The task was to set the shear strain between [1-100] and [11-20] so that Al3AsP2 (P3m1) had a mean nearest-neighbour distance of 2.378 Å, within 0.001 Å. Calculations with PET-MAD-S 1.6 in UPET 0.3.1 answered it. The available settings were 0, +2.25, +4.5 and +6.75 %. No others could be used.

At 0 %, the first run gave 2.385 Å. The first run had used the setting at one end of the range. Its result was too high. Only settings on one side were left. The next was +4.5 %. It gave 2.378 Å. This was within the tolerance. The search stopped.